The aim is to find the biaxial strain in the (0001) plane that brings the maximum zone-centre phonon frequency without LO shift of SiO2 (P6_222) to 1230.38 cm⁻¹, to within 0.60 cm⁻¹. Calculations use Tersoff in LAMMPS 22 Jul 2025. We can run at 0, +0.5, +1 and +1.5 % only.

First, at 0 %: 1241.44 cm⁻¹. Starting from an extreme setting left just one direction open once the first value proved too high. Next in line is +1 %, which yields 1233.94 cm⁻¹. Next, a linear estimate: about +1.47 %. The nearest available setting is +1.5 %, and it gives 1230.06 cm⁻¹. That is close enough to the target of 1230.38 cm⁻¹, and the search stops here.

The following table gives each run in turn, from first to last.

| strain (%) | max. phonon at Γ, no LO shift (cm⁻¹) |
|---|---|
| 0 | 1241.44 |
| 1 | 1233.94 |
| 1.5 | 1230.06 |